We looked for a crystal with a formation energy of −2.1457 eV/atom, within 0.0900 eV/atom, among 11 crystals that contain aluminium. Each candidate was calculated in turn with LDA in SIESTA.

The values of the mean atomic mass, known in advance for each candidate, are collected below.

```
candidate      structure  mean atomic mass (u)
Al3Ga2InSb6           Pm                    89
Al3Ga3Sb5N          Pmm2                    76
Sr2TaAlO6          Fm-3m                    48
Hf3NbAlSi3            Pm                    92
InAlSb2             P3m1                    96
Al2CuGeSe5          P3m1                    65
CsAlC2O6             R-3                    28
Al2In4As3P3           Cm                    69
AlIrO4            I4_1md                    47
Mg2Al2Te2S3        P-3m1                    50
AlGaTl2Te2Se2        R3m                   115
```

Among crystals that contain aluminium, a higher mean atomic mass had mostly gone with a higher formation energy in earlier results. The choice of candidates followed this trend. For AlGaTl2Te2Se2, the first candidate, the formation energy was −0.2424 eV/atom. Since the result was too high, the search moved to Al2In4As3P3, a crystal with a lower mean atomic mass of 69 u. Its value was −0.3150 eV/atom. This was too high, so a crystal with a lower mean atomic mass was taken next: CsAlC2O6, whose mean atomic mass was 28 u. It gave −2.2442 eV/atom. Since the result was too low, the search moved to AlIrO4, a crystal with a higher mean atomic mass of 47 u. Its value was −2.1491 eV/atom. With this, the crystal in question had been found, and the search concluded.